Finding the share of Zn replaced by Cd that gives ZnS (zinc blende) a target maximum zone-centre vibration frequency

The aim is to find the share of Zn replaced by Cd that brings the maximum zone-centre vibration frequency of ZnS (zinc blende) to 306.5 cm⁻¹, with a tolerance of 2.0 cm⁻¹. Runs were done with PBEsol in the unnamed code. Runs can only be performed at the following settings: 0, 25, 50, 75 and 100 %.

The initial run was done at 100 % and yields 284.9 cm⁻¹.

50 % was taken next, giving 305.3 cm⁻¹. This follows because the first run, made at an extreme setting, was too low, so only settings on one side were left. The result is close enough to the target of 306.5 cm⁻¹, and two runs were needed in total.